Here's the question: at which biaxial strain in the (100) plane does the density of SrZrAl6O12 (C2) reach 3.835 g/cm³, to within 0.008 g/cm³? We answer it with SevenNet-l3i5+D3(BJ) calculations in SevenNet. Our options for the calculation are -3, -2, -1 and 0 %. Any answer has to be one of these.

Starting with -1 %, the result is 3.732 g/cm³.

With the value too low, and given that stretching a crystal usually lowers its density, the next setting to try is -3 %. It gives 3.836 g/cm³. Close enough to 3.835 g/cm³, and the search ends after two runs.